### Locating the pressure at which NbB2 (P6/mmm) reaches the wanted Fermi velocity

This search fixes the pressure for which NbB2 (P6/mmm) reaches a Fermi velocity of 8.306 ×10⁵ m/s, give or take 0.009 ×10⁵ m/s. Calculations: LDA (VWN)+SOC, FLEUR. Before these calculations, another method, PBEsol, relaxes the crystal structures. The only settings we can calculate are 0, 2, 4 and 6 GPa.

Starting point 0 GPa. Result: 8.189 ×10⁵ m/s. The first run sits at an end of the available settings and comes out too low. That leaves settings on one side only. Next is 2 GPa, which gives 8.251 ×10⁵ m/s.

We fit a straight line to the last two runs, which hits the target near 3.8 GPa. The run at 4 GPa, closest to that, gives 8.311 ×10⁵ m/s. The result falls within the tolerance, and the search ends.

Here are the runs from this entry, in the order they ran.

| pressure (GPa) | mean Fermi velocity (×10⁵ m/s) |
|---|---|
| 0 | 8.189 |
| 2 | 8.251 |
| 4 | 8.311 |